At which biaxial strain in the (001) plane does the density of Ga2SbAs (P-4m2) reach 5.72 g/cm³, within 0.02 g/cm³? Calculations with LDA in CP2K answer this. At settings other than -2.4, -1.2, 0, +1.2 and +2.4 %, no runs can be done.

First run: -1.2 %, giving 5.66 g/cm³.
The value so far is too low. Since stretching a crystal usually lowers its density, the next run moves to -2.4 %, which gives 5.75 g/cm³.
Between -2.4 % and -1.2 % lies the target, 5.72 g/cm³, but neither of these neighbouring settings comes within the tolerance. -2.4 % gives the closest result, 5.75 g/cm³. Interpolating linearly between the two results gives an estimate of about -2.0 %.